**CuSn (NiAs type): reaching a target lattice parameter a by varying the pressure**

The aim is a lattice parameter a of 4.1224 Å for CuSn (NiAs type), within 0.0040 Å, by changing the pressure. Each setting was calculated with PBEsol, using VASP 6.6.1. Since the calculations can only be done at 0, 2, 4 and 6 GPa, the question really comes down to which of these settings gets closest.

Starting at 4 GPa, the value is 4.0688 Å.

The current result is too low, and pressure usually shortens the lattice parameters. Putting those two together, the next setting to try was 0 GPa. It gave 4.1247 Å.

That is within the tolerance, so the search stops here.